This search looked for a crystal among 10 crystals of space group Cmcm with a minimum direct gap of 0.693 eV, within 0.100 eV. The minimum direct gap was computed one candidate at a time, with PBE in GPAW 26.7.0. For each candidate, the mean nearest-neighbour distance was known from earlier calculations. The values were as follows.

```
candidate	mean nearest-neighbour distance (Å)
YAl2N3	2.00
LiZrCuS3	2.41
MgCdHF3	1.92
ZrTlCuS3	2.51
K2CuSb	3.06
LiTaO3	1.92
SrCaTi2O6	2.08
K2AgSb	3.16
MgMn2Se3	2.70
NaHO	1.43
```

Among crystals of space group Cmcm, a larger mean nearest-neighbour distance had mostly come with a smaller minimum direct gap in earlier results, so this trend was followed when picking candidates.

1. The first calculation was for YAl2N3, and the result was 2.075 eV.
2. The value was too high. The next candidate therefore had a larger mean nearest-neighbour distance: ZrTlCuS3, with 2.51 Å, which gave 0.669 eV.

Since this was close enough to 0.693 eV, this crystal was the one looked for and the search ended after two runs.